To find which of 12 films with (111) faces reached a surface energy of 1.8 J/m², within 0.1 J/m², candidates were calculated singly with CHGNet 0.3.0 in the chgnet package. For each candidate, the mean nearest-neighbour distance was known from previous calculations. These values are collected in the following table.

\begin{tabular}{lrrr}
\hline
candidate & crystal structure & film & mean nearest-neighbour distance (Å) \\
\hline
Ti(111) & fcc & 14.2 Å & 2.8057 \\
Sn(111) & fcc & 8.2 Å & 3.2990 \\
Mo(111) & bcc & 4.6 Å & 2.5186 \\
Ir(111) & fcc & 11.1 Å & 2.6948 \\
W(111) & bcc & 10.1 Å & 2.6513 \\
Fe(111) & bcc & 4.9 Å & 2.3664 \\
Co(111) & fcc & 16.0 Å & 2.4433 \\
FeNi3(111) & Cu3Au type & 8.1 Å & 2.4653 \\
Cs2PtI6(111) & Fm-3m & 6.5 Å & 3.0074 \\
Fe3Ni(111) & Cu3Au type & 6.2 Å & 2.5210 \\
MgAg3(111) & Cu3Au type & 7.2 Å & 2.9134 \\
VPt3(111) & Cu3Au type & 4.5 Å & 2.5667 \\
\hline
\end{tabular}

This rule held for films with (111) faces in earlier results: those with a larger mean nearest-neighbour distance mostly had a lower surface energy. It shaped the order of the search. The search began with FeNi3(111), which gave 1.3 J/m². That was too low, so the next candidate had a smaller mean nearest-neighbour distance: Fe(111), with 2.3664 Å. It gave 1.8 J/m². That was close enough to 1.8 J/m², so this crystal was the one the search had been looking for. It took two runs.